Search among 9 crystals that contain niobium for a Debye temperature of 429 K within 20 K, calculating one candidate at a time with PET-MAD-S 1.6 in UPET.

Each candidate with its known mean atomic mass:

| candidate | mean atomic mass (u) |
|---|---|
| Nb4AlSiN2 (P-6m2) | 57 |
| NbAgRu2 (Heusler) | 101 |
| HfTiNbN3 (P3m1) | 60 |
| Zr3NbSi2Ge2 (Pm) | 71 |
| NbPb2 (P6_222) | 169 |
| Ta2Nb3C2N3 (Amm2) | 71 |
| Ta4NbC5 (P-6m2) | 88 |
| ZrNb3C4 (Pmmm) | 52 |
| Ti4NbRuC3N3 (Pm) | 39 |

For crystals that contain niobium, earlier results link a higher mean atomic mass mostly to a lower Debye temperature, which guides the next choice. First candidate: ZrNb3C4, Debye temperature 705 K. This is too high, so a crystal with a higher mean atomic mass is taken next: NbAgRu2, whose mean atomic mass is 101 u. It gives 315 K. The last two results, joined by a straight line, reach the target at a mean atomic mass of approximately 87 u. The next candidate is therefore Ta4NbC5 (88 u), giving 415 K. It is within tolerance, so this is the crystal sought.